The question was which of 11 crystals that contain fluorine had a band gap of 11.12 eV, within 0.30 eV. We calculated the band gap one candidate at a time, with HISS in the unnamed plane-wave code. Before these calculations, the structures were relaxed with r2SCAN. Each candidate came with a known mean atomic mass, shown below.

```
candidate  structure  mean atomic mass (u)
CaF2            Pnma                    26
GaInF6           R-3                    37
BaCoF6          R-3m                    39
BaYSe2F       P4/mmm                    81
ZrIn2F6         C2/m                    48
NiAuF6            P3                    46
CaF2        fluorite                    26
MoBiF6           R-3                    52
Ca2SF2         P-3m1                    30
Ca4Cl5F3          Pm                    33
MnNiF6           R-3                    28
```

The choice followed earlier results for crystals that contain fluorine. In these, the band gap was mostly smaller where the mean atomic mass was higher. The first candidate was GaInF6. Its band gap came out as 8.27 eV. Below the target. A crystal with a lower mean atomic mass was needed. We took CaF2 (Pnma) (26 u), which gave 11.26 eV. This was the one. It met the target of 11.12 eV, and the search ended after two runs.